Using PBEsol in VASP, I looked for the pressure that brings the mean nearest-neighbour distance of In2Ag (I4/mcm) to 2.8847 Å, to within 0.0030 Å. I should say that runs are possible at 0, 1, 2 and 4 GPa and at nothing in between.

The first run, at 2 GPa, gave 2.8726 Å. The value so far is too low. Since pressure usually brings the atoms closer together, the next setting belongs on the side that corrects this, so I tried 0 GPa, which gives 2.9002 Å.

Going by a straight line through the last two points, the target should be reached near 1.1 GPa. The nearest available setting, 1 GPa, gave 2.8857 Å. This result is close enough to 2.8847 Å, so no further runs are needed. The search took three runs in total.